### How we set the mean nearest-neighbour distance of MgPbSeS (R3m) by changing the pressure

We used UPET 0.3.1 with PET-MAD-S 1.6 to work out which pressure gave MgPbSeS (R3m) a mean nearest-neighbour distance of 2.492 Å, allowing 0.004 Å either way. Only the settings 0, 2, 4 and 6 GPa are admissible for the calculations.

At 0 GPa, the starting point, the calculation gave 2.575 Å. At this point the value was too high. We knew that pressure usually brings the atoms closer together, so we moved to 2 GPa, which gave 2.542 Å. We were moving the right way without getting there yet, so we pushed on to 4 GPa and got 2.514 Å. The linear estimate from the last two runs put the target at about 5.6 GPa, so we went to 6 GPa, the nearest available setting. That gave 2.490 Å. This was close enough to 2.492 Å, so no further runs were needed.